Which biaxial strain in its plane brings the ionisation energy of MoSe2 (single layer) to 5.45 eV, give or take 0.01 eV? Runs with PBEsol in Quantum ESPRESSO settle it. The available runs cover -2, -1, 0, +1 and +2 % and nothing in between.

The first run, at 0 %, gives 5.35 eV. The result lies below the target, and one run cannot tell whether to raise or lower the setting. A second run at −2 % probes this and gives 5.27 eV.

A straight line through the last two runs reaches the target at about +2.5 %. The nearest available setting is +2 %, which gives 5.45 eV. This result falls inside the tolerance, and the search stops here.